Which of 12 crystals that contain silver has a band gap of 3.532 eV, within 0.090 eV? The band gap is calculated with HSE06@PBE in GPAW, one candidate at a time. Before the property calculations, each structure was relaxed with r2SCAN.

The mean atomic mass of each candidate is already known:

| candidate | structure | mean atomic mass (u) |
|---|---|---|
| Ag2SnBr6 | Fm-3m | 90.43 |
| AgNO3 | R3m | 33.97 |
| AlAgO2 | Pna2_1 | 41.71 |
| GaAgHg2S4 | Pmn2_1 | 88.38 |
| AgBiO2 | R-3m | 87.21 |
| Cs2AgAuCl6 | I4/mmm | 78.34 |
| Rb2AgBiF6 | Fm-3m | 60.18 |
| K2AgSbS4 | Fddd | 54.51 |
| LaAgPbTeO6 | F-43m | 67.76 |
| InAgI2 | I4/mcm | 119.12 |
| Cs2AgBiI5Br | I4mm | 129.71 |
| InAgS2 | I-42d | 71.70 |

Earlier results for crystals that contain silver show that those with a higher mean atomic mass mostly have a smaller band gap. This guides the choice of candidates. First run: AlAgO2, giving 2.341 eV. Since that is too low, AgNO3, with a lower mean atomic mass of 33.97 u, is next. Result: 3.498 eV. This crystal is the one sought, and the search ends here.